Which of 11 crystals that contain silicon has a maximum zone-centre phonon frequency without LO shift of 386.62 cm⁻¹, within 30.00 cm⁻¹? We answer this by calculating candidates one by one with PET-MAD-S 1.6 in UPET 0.3.1.

Below we list the mean atomic mass of all candidates, which is already known.

```
candidate,mean atomic mass (u)
Mo2SiC (R-3m),58.0
LaZn3Si2 (P6/mmm),65.2
SiSn2C5 (P3m1),40.7
Si3Ge (Pmc2_1),39.2
CdMoSiO6 (P312),36.9
Li3SiC2 (Imm2),12.2
Zr2Nb2Si3Ge (Pm),65.6
HfTaSi2 (Pmmm),103.9
W2SiGeO8 (C2/m),49.7
TaSi4Ge4C (Cm),59.6
Si2Ge3Sn (P3m1),65.5
```

In earlier results for crystals that contain silicon, the mean atomic mass and the maximum zone-centre phonon frequency without LO shift mostly move in opposite directions, those with a higher mean atomic mass having a lower maximum zone-centre phonon frequency without LO shift. We follow this trend in choosing.

The first candidate is Si3Ge, and its maximum zone-centre phonon frequency without LO shift comes out as 488.41 cm⁻¹. Since the result is too high, we move to W2SiGeO8, whose mean atomic mass of 49.7 u is higher. Its result is 848.87 cm⁻¹. Against expectation, W2SiGeO8 moved away from the target, a reminder that the mean atomic mass is only a rough guide. Being above the target, this points to a higher mean atomic mass, so we try Zr2Nb2Si3Ge at 65.6 u. It yields 426.88 cm⁻¹. The result is too high. Following the rule of thumb, we pick HfTaSi2, which has a higher mean atomic mass of 103.9 u, and obtain 371.53 cm⁻¹. This is the crystal that was sought, so the search ends here.